## Search among crystals that contain potassium for a target minimum direct gap

Using GLLB-SC in GPAW, calculate the minimum direct gap of 8 crystals that contain potassium one by one until one comes to 3.2 eV within 0.2 eV. The crystal structures used here come from relaxations done with PBE.

Candidates with their known mean atomic mass:

```
candidate	structure	mean atomic mass (u)
KTaO3	R-3	53.61
KBiS2	R-3m	78.05
KNaTe2H2	Pm	53.22
KScHf2O6	Amm2	53.70
K2Li3GaO4	P2_1/c	23.27
KF	rock salt	29.05
KSrHfBiO6	F-43m	61.02
KCdCO3F	P-6m2	32.93
```

For crystals that contain potassium, a higher mean atomic mass has mostly gone with a smaller minimum direct gap in earlier results. This guides the choice here. Began with KScHf2O6 and got 6.8 eV. Too high, so next a crystal with a higher mean atomic mass: KBiS2 (mean atomic mass 78.05 u), which gives 3.2 eV. This is the crystal sought (target 3.2 eV). Search stopped after two runs.